### Searching among crystals of four elements for a chosen band gap

The question here is which of 11 crystals of four elements has a band gap of 2.5 eV, to within 0.2 eV. I calculated the band gap of the candidates one after another with HSE06, using VASP. All calculations start from structures that I relaxed previously with PBEsol. The following table lists the mean atomic mass, already known for every candidate.

\begin{tabular}{lr}
\hline
candidate & mean atomic mass (u) \\
\hline
ZrHfSiO6 (P222\_1) & 43.8 \\
YScGaN3 (P3m1) & 40.9 \\
Sr2ZrTiO6 (P4/m) & 41.0 \\
Y6ScGaN8 (P2/m) & 47.5 \\
Ga3InAs2P2 (Pm) & 67.0 \\
ScTaGe2O8 (I-4) & 41.6 \\
Cs2LiAgCl4 (P4mm) & 65.3 \\
TiSi2SnO8 (I-4m2) & 29.2 \\
SnPbTeSe (R3m) & 133.1 \\
Mg2HgTe2Se (P3m1) & 97.2 \\
Si2As3PO14 (P1) & 26.8 \\
\hline
\end{tabular}

The choice of candidates was guided by earlier results for crystals of four elements, in which a higher mean atomic mass was mostly accompanied by a smaller band gap. My first calculation was for Si2As3PO14, giving 4.7 eV. This is too high, so I turned to a crystal with a higher mean atomic mass: Cs2LiAgCl4, whose mean atomic mass is 65.3 u. It gave 4.2 eV. With the result too high, I selected Mg2HgTe2Se, which has a higher mean atomic mass of 97.2 u. It yielded 1.1 eV. That is too low. Moving to a lower mean atomic mass, I calculated Ga3InAs2P2, whose mean atomic mass is 67.0 u, and found 1.4 eV. The search did not yield a crystal with the target value of 2.5 eV. From the trend in my results and the rule I followed, the mean atomic mass of such a crystal should lie between 65.3 u and 67.0 u, but no candidate that I have not yet computed falls there. The closest was Ga3InAs2P2, with 1.4 eV.